# On the ionisation energy of films that contain selenium and the search for a target value

A crystal with an ionisation energy of 5.65 eV within 0.06 eV is sought among 11 films that contain selenium. The calculations, performed one candidate at a time, employ AM05 in SIESTA.

The mean nearest-neighbour distance of each candidate, known from earlier calculations, is listed below.

```
candidate            crystal structure                    film  mean nearest-neighbour distance (Å)
MgZnSe2(10-10)                  P6_3mc                  10.8 Å                                2.466
Cd3TeSeS(010)                       Cm                   4.3 Å                                2.551
MgCd2HgSe4(010)                     Cm                   6.4 Å                                2.606
Cd3Hg3Te2Se4(11-20)                  –  7 Å, Se at the surface                                2.712
Cd2SeS(11-20)                     P3m1                   4.2 Å                                2.504
CdHgTeSe(11-20)                    R3m                   8.9 Å                                2.668
ZnCd2SeS2(11-20)                  P3m1                   4.1 Å                                2.393
SrMgTeSe(11-20)                    R3m                   8.7 Å                                2.759
Zn5TeSe2S2(100)                  I-4m2                   8.1 Å                                2.388
Na4SeS(101)                     P4/mmm                   7.7 Å                                2.842
NaBiSeS(11-20)                     R3m                   8.2 Å                                2.688
```

For films that contain selenium, prior data suggest that the mean nearest-neighbour distance and the ionisation energy move in opposite directions: a larger mean nearest-neighbour distance mostly coincides with a lower ionisation energy. This relation is used to guide the search.

For the first candidate, ZnCd2SeS2(11-20), the calculation yields 5.84 eV.

With the result too high, MgZnSe2(10-10) is selected for its larger mean nearest-neighbour distance (2.466 Å). Its calculated value is 5.80 eV.

A linear estimate from the two most recent results suggests a mean nearest-neighbour distance of approximately 2.740 Å. The nearest remaining candidate is SrMgTeSe(11-20), with 2.759 Å, which yields 4.36 eV.

Drawing a straight line through the last two points, the target corresponds to a mean nearest-neighbour distance near 2.497 Å. Of those left, Cd2SeS(11-20) is closest at 2.504 Å, and its result is 6.05 eV.

A linear estimate places the target at a mean nearest-neighbour distance of about 2.564 Å. Among the candidates still available, Cd3TeSeS(010) (2.551 Å) lies nearest and returns 5.71 eV.

This crystal is therefore the one sought, and the search ends after five runs.